Find the biaxial strain in the (0001) plane at which CoNiRuSi6 (P3m1) has a strain normal to the plane of −0.414 %, within 0.200 %. The runs use LDA in VASP. Runs are possible only at -1.5, -0.75, +0.75 and +1.5 %.

We begin at +1.5 % and obtain −1.007 %. With the value too low and given that a crystal that is stretched in a plane usually gets thinner across it, the search moves to −0.75 %. Result: 0.669 %. The last two runs, joined by a straight line, meet the target at about +0.70 %. At +0.75 %, the nearest setting, the result is −0.539 %. This lies within the tolerance, so the search ends after three runs.

The complete sequence of runs is given in the table that follows.

```
strain (%)  normal strain (%)
1.5                    −1.007
−0.75                   0.669
0.75                   −0.539
```